For Ge3Sn (P3m1), the question was at which biaxial strain in the (11-20) plane its mean nearest-neighbour distance would equal 2.550 Å, to within 0.002 Å. Runs with vdW-DF-cx in SIESTA were made to answer it. Runs could be performed only at 0, +0.5, +1 and +1.5 %.

Starting at 0 %, the first result was 2.547 Å. The value so far was too low. Since stretching a crystal usually moves its atoms apart, the next run used +0.5 %, which gave 2.555 Å. No setting met the tolerance. The neighbouring settings 0 % and +0.5 % bracketed the target of 2.550 Å, and the nearer result came from 0 %, at 2.547 Å. Linear interpolation between them placed the target at about +0.19 %.